### Finding the pressure at which TaMo7 (C2/m) has the wanted density

We want to find the pressure at which the density of TaMo7 (C2/m) comes to 11.8 g/cm³, to within 0.1 g/cm³, using EAM calculations in LAMMPS. We can run the calculation at 0, 4, 8 and 16 GPa, but not at settings between these values.

Our first calculation was done at 0 GPa. It gives 11.2 g/cm³.

Our current value was too low. Physics helps here: pressure raises the density. That fixes the side of the next setting, 8 GPa, and the run there gave 11.5 g/cm³.

Taking a straight line through the last two runs, we expect the target near 16.0 GPa. The run at 16 GPa, the nearest setting available, gives 11.8 g/cm³.

This lies close enough to the target value of 11.8 g/cm³, so no further runs are needed.